We want the share of Cd replaced by Zn at which CdHgTeS (R3m) has a lattice parameter c of 21.22 Å, to within 0.08 Å, and we find it with PBEsol calculations in VASP. Results can be obtained for 0, 33.3, 66.7 and 100 % and nothing in between.

The search opens at 33.3 %, with a result of 21.09 Å.
It is too low so far, but one run alone cannot tell us which way to move. A second run at 100 % gives 20.55 Å.
The result moved away from the target, so we turn around and try 0 %, which gives 21.47 Å.
The search ends without a match. Settings 0 % and 33.3 % sit next to each other and bracket the target of 21.22 Å, but both results miss it by more than the tolerance. Of the two, 33.3 % comes closer, with 21.09 Å. Drawing a straight line between them puts the target at roughly 22 %.